### Searching crystals that contain chlorine for a target formation energy

Which of 8 crystals that contain chlorine has a formation energy of −1.83 eV/atom, within 0.03 eV/atom? We calculated the formation energy with PET-OMat-S+D3(BJ) in UPET 0.3.1, one candidate at a time.

Earlier calculations give the mean nearest-neighbour distance of every candidate. These values are listed below.

```json
[
  {"candidate": "NaCl", "structure": "CsCl type", "mean nearest-neighbour distance (Å)": 2.973},
  {"candidate": "CsSrICl2", "structure": "P4mm", "mean nearest-neighbour distance (Å)": 3.077},
  {"candidate": "TiCl4", "structure": "P2/c", "mean nearest-neighbour distance (Å)": 2.254},
  {"candidate": "LaCl3", "structure": "P6_3/m", "mean nearest-neighbour distance (Å)": 2.939},
  {"candidate": "TaAlCl8", "structure": "P2", "mean nearest-neighbour distance (Å)": 2.215},
  {"candidate": "NaCl", "structure": "zinc blende", "mean nearest-neighbour distance (Å)": 2.660},
  {"candidate": "Sr3NCl3", "structure": "Pm-3m", "mean nearest-neighbour distance (Å)": 2.846},
  {"candidate": "Zn3CdCl8", "structure": "R-3m", "mean nearest-neighbour distance (Å)": 2.494}
]
```

The choice of candidates followed a trend from earlier results for crystals that contain chlorine. In these, the formation energy mostly falls as the mean nearest-neighbour distance rises.

LaCl3 was calculated first. It gives −2.76 eV/atom. To raise the result, we chose TaAlCl8, whose mean nearest-neighbour distance is smaller (2.215 Å). This gives −1.68 eV/atom. A straight line through the last two results points to a mean nearest-neighbour distance near 2.316 Å. The nearest candidate left is TiCl4 (2.254 Å), and it gives −1.84 eV/atom. This crystal meets the target of −1.83 eV/atom, and the search ends.